Here's the question. At what biaxial strain in its plane does the maximum zone-centre phonon frequency without LO shift of InTe (single layer) reach 192.7 cm⁻¹, within 0.4 cm⁻¹? We answer it with PBE calculations in GPAW. We can't pick any setting we like. We can run at -1, 0, +1 and +2 %, and only there.

Let's begin at 0 %. We get 195.7 cm⁻¹. The value is too high. To see which way it moves, we need a second run. At +2 % it's 189.9 cm⁻¹. Draw a straight line through the last two runs. It hits the target at about +1.0 %. The nearest setting we can use is +1 %. There we get 192.8 cm⁻¹. That is inside the tolerance. We end the search after three runs.